A screen of crystals of three elements for a target band gap

This entry searches 11 crystals of three elements for a band gap of 1.5 eV. A deviation of 0.2 eV is accepted. Each candidate is calculated in turn with PBE in CP2K. These calculations start from structures relaxed with r2SCAN.

The mean atomic mass of each candidate is already known. The table lists it.

| candidate | structure | mean atomic mass (u) |
|---|---|---|
| Nb2SiAs | P6_3/mmc | 72 |
| ScTaO4 | P2/c | 48 |
| TaCuN2 | R-3m | 68 |
| NaHO | P2_1/m | 13 |
| Hf3SnO8 | Cmmm | 65 |
| ScAlO3 | R-3c | 24 |
| ZrTiS4 | R-3m | 45 |
| AlCu2Ru | Heusler | 64 |
| Hf3TiO8 | Pm-3m | 59 |
| LaPd2Ge2 | I4/mmm | 99 |
| ZrTa2N3 | I4/mmm | 83 |

Earlier results for crystals of three elements show a trend. Those with a higher mean atomic mass mostly have a smaller band gap. This guides the choice of candidate.

Candidate one is ScAlO3. The calculated value is 4.0 eV. The target is lower. Hence Hf3TiO8 is tried, whose mean atomic mass is higher at 59 u. Its value is 1.6 eV. This result meets the target of 1.5 eV. The search ends with this crystal.